We want the share of S replaced by P at which MoS2 (sheet) has a gap between filled and empty levels of 1.753 eV. A tolerance of 0.090 eV is allowed. The runs use PBEsol in GPAW. The available settings are 0, 4.17, 7.14 and 12.5 %. No other values can be run.

We start at 12.5 %. The result is 0.000 eV. As the first run was made at an end of the range and fell short, there is just one direction left to explore. Trying 7.14 % gives 0.017 eV.

Not far enough yet. The next run goes on to 4.17 %. It gives 0.051 eV. Right direction, too short a step. Next run: 0 %. Result: 1.794 eV. This meets the target of 1.753 eV. The search took four runs.